Calculations with PET-MAD-S 1.6+D3(BJ) in UPET 0.3.1 are used to search 8 crystals that contain cadmium for one with a density of 4.126 g/cm³, within 0.060 g/cm³. Only one candidate is calculated at a time. The search is guided by the mean atomic mass, which is known for each candidate and given in the table below.

\begin{tabular}{lr}
\hline
candidate & mean atomic mass (u) \\
\hline
ZnCdSiS4 (Imma) & 47.73 \\
Cd3HgS4 (Pm) & 83.26 \\
Mg2Cd4TeS5 (P3m1) & 65.51 \\
CdCu2SiSe4 (I-42m) & 72.93 \\
CdSe (P3\_221) & 95.69 \\
ZnCd2Te3 (Cmc2\_1) & 112.17 \\
ZnCdBr2Cl2 (Cm) & 68.08 \\
Cd2TeSe (P-4m2) & 107.85 \\
\hline
\end{tabular}

The selection is guided by earlier results for crystals that contain cadmium, in which a higher mean atomic mass mostly accompanies a higher density.

The search is begun with Cd2TeSe, for which 5.701 g/cm³ is obtained. This is too high, so a crystal with a lower mean atomic mass is taken next: Mg2Cd4TeS5, whose mean atomic mass is 65.51 u. It gives 4.253 g/cm³. A value above the target calls for a crystal with a lower mean atomic mass. The choice falls on ZnCdSiS4 (47.73 u), which yields 4.150 g/cm³. This crystal is therefore the one sought, and the search is ended.